The task: find the pressure at which Zr2Ni (I4/mcm) has a lattice parameter c of 5.05 Å, to within 0.01 Å. Each run is a PBEsol calculation in Quantum ESPRESSO. Only the settings 0, 2, 4 and 6 GPa are available for runs.

Start with 0 GPa: the result is 5.15 Å. The current value is too high. Since pressure usually shortens the lattice parameters, we choose 2 GPa, and the result is 5.11 Å. The step helped but was too short. Continuing to 4 GPa gives 5.08 Å. A linear estimate from the last two runs points to about 6.0 GPa, so we run at 6 GPa, the closest setting, and get 5.06 Å. This is within the tolerance, so the search stops here.